The mean nearest-neighbour distance of GeTe (R3m) depends on the strain along [11-20] under uniaxial stress. The setting at which it reaches 2.8310 Å, within 0.0006 Å, is located here by calculations with PBEsol in GPAW. Calculations can be performed only at the following settings: 0, +0.5, +1 and +1.5 %.

At +1.5 %, the starting point, the result is 2.8197 Å.

A value that is too low at the extreme setting used first confines the search to one side. Accordingly, the next run is made at +1 % and gives 2.8233 Å.

On a linear estimate from the preceding two runs, the target should be met near -0.07 %. The next run is at 0 %, the nearest setting available, and gives 2.8313 Å.

With 2.8313 Å at 0 %, the target is met after three runs.

The table below records each run in the sequence in which it was performed.

| strain (%) | mean nearest-neighbour distance (Å) |
|---|---|
| 1.5 | 2.8197 |
| 1 | 2.8233 |
| 0 | 2.8313 |